# Finding the pressure that gives TiAlCu2 (Heusler) a wanted minimum optical phonon frequency

Calculations with PBEsol in VASP are used to determine the pressure at which the minimum optical phonon frequency of TiAlCu2 (Heusler) comes to 174.0 cm⁻¹, within a tolerance of 1.0 cm⁻¹. For this question we are restricted to runs at 0, 4, 8 and 16 GPa.

The search opens with a run at 0 GPa, and the result is 146.0 cm⁻¹. With the first setting at the end of the range giving a value that is too low, there is only one direction left in which to look. The search therefore continues with 4 GPa, which yields 154.3 cm⁻¹.

Drawing a straight line through the two latest results, we expect the target near 13.5 GPa. We therefore run at 16 GPa, the closest setting available, and obtain 173.5 cm⁻¹. The result is close enough to the target value of 174.0 cm⁻¹ to fall within the tolerance, and the search is complete after three runs.